The question here is which of 12 crystals that contain zinc has a formation energy of -1.39 eV/atom, within 0.05 eV/atom. The formation energy is calculated one candidate at a time with PBEsol in VASP.

For each candidate, the mean nearest-neighbour distance has been calculated before, and the values are given in the table below.

| candidate | structure | mean nearest-neighbour distance (Å) |
|---|---|---|
| HfTiZn2Cd2Pd2 | Pmm2 | 2.731 |
| MgZn2Se2S | P3m1 | 2.593 |
| Zn3Ag3Sn2 | Pmm2 | 2.745 |
| Na2ZnPbO4 | C222_1 | 2.050 |
| Zn4CdO5 | I-4m2 | 1.998 |
| MnZnCdTe3 | Imm2 | 2.687 |
| Zn5CdTe3Se3 | P3m1 | 2.521 |
| ZnBeHgTe3 | P3m1 | 2.564 |
| LaZn3Pt2 | P6/mmm | 2.705 |
| ZnInSiN3 | Cc | 1.848 |
| Zn4CdO5 | Cm | 1.992 |
| Zn3HgTe4 | Amm2 | 2.652 |

The choice of candidates was guided by a trend seen in earlier results for crystals that contain zinc: those with a larger mean nearest-neighbour distance mostly have a higher formation energy.

Na2ZnPbO4 is calculated first, with a result of -1.31 eV/atom. Since the result is above the target, a crystal with a smaller mean nearest-neighbour distance is chosen next. This is Zn4CdO5 (Cm), whose mean nearest-neighbour distance is 1.992 Å, and it gives -1.38 eV/atom. The result is within the tolerance, which means this crystal is the answer, found after two runs.